The aim was a volume per atom of 21.67 Å³ for CsAgO (I4/mmm), with a tolerance of 0.20 Å³, reached by varying the share of Cs replaced by K. All runs were done in CP2K at the LDA level. Runs were available for 0, 25, 50, 75 and 100 %, and only for these.

A first run was made at 50 %. It gave 23.05 Å³.

The first value exceeded the target, and a second run at 0 % was needed to find the direction. It gave 25.18 Å³.

A straight line through the last two runs reached the target at about 82 %. The nearest available setting was 75 %, which gave 21.77 Å³.

This was within the tolerance, and the search ended after three runs.